Using PBE in VASP, I look for the thickness of a film with (101) faces at which the net spin moment per atom of FeNi (P4/mmm) equals 1.657 μB, within 0.004 μB. Keep in mind that the calculations cover just 4.1, 8.2, 12.3 and 16.5 Å. Values in between were not computed.

At 8.2 Å, the first result is 1.694 μB. Too high, but from one point I do not know which way to move. A second run at 4.1 Å gives 1.740 μB. I went in the wrong direction. The next run is at 12.3 Å, on the other side, and it yields 1.668 μB. I moved in the right direction but fell short, so the next run is at 16.5 Å, further on. It gives 1.657 μB. Close enough: the search finishes here, after four runs in total.